## Searching crystals of space group Cm that contain tellurium for a target band gap

We search 12 crystals of space group Cm that contain tellurium for one with a band gap of 0.33 eV within 0.07 eV, calculating the band gap with r2SCAN in GPAW 26.7.0 for one candidate at a time. A relaxation with PBEsol provides the crystal structures used here.

The following table gives the mean atomic mass of each candidate, available before the search.

```
candidate      mean atomic mass (u)
MnCdTe2                         106
Mn2TeS                           67
Na2HgSiTeSe3                     80
Zn3Cd3Te2Se3S                    88
Mg2Cd4Te5Se                     101
Hg6Te5Se                        160
Zn2Cd2TeSe3                      90
Ge2Sb2Te5                       114
KPTeH2O3                         31
ScNbGe2Te8                      109
Ge2Bi2Te5                       133
Zn6Te5Se                         92
```

For crystals of space group Cm that contain tellurium, earlier results link a higher mean atomic mass to a smaller band gap in most cases, which directs the search.

Starting with Zn6Te5Se, we find a band gap of 1.68 eV. To bring the value down, we select Ge2Bi2Te5, whose mean atomic mass of 133 u is higher, and obtain 0.33 eV. The result identifies this crystal as the one sought.